We search for the biaxial strain in its plane that sets the minimum direct gap of HfSn2S6 (single layer) to 2.284 eV within 0.020 eV. Each run uses HSE06@PBE in GPAW 26.7.0. The crystal structures were relaxed beforehand with r2SCAN. Calculations are available only at 0, +1.2, +2.4 and +4.8 %.

The first run, at 0 %, gives 2.442 eV.
Starting from the end of the range gives a value that exceeds the target. All remaining settings lie on one side. The next choice is +2.4 %, giving 2.286 eV.
This agrees with the target within the tolerance, and the search ends.